# Setting the surface energy of SrS (rock salt) through the thickness of a film with (110) faces

For SrS (rock salt), the thickness of a film with (110) faces is sought at which the surface energy comes to 0.788 J/m² within 0.007 J/m². The runs use PBE in GPAW. Calculations are available only at the following settings: 4.2, 8.5, 12.7 and 16.9 Å.

At 4.2 Å, the first run yields 0.668 J/m². A value that is too low at an extreme setting leaves one direction open. The search moves to 12.7 Å, which gives 0.812 J/m². Between 4.2 Å and 12.7 Å the target is crossed, so 8.5 Å is tried next, with a result of 0.791 J/m². The value falls inside the tolerance around the target, 0.788 J/m², and the search ends.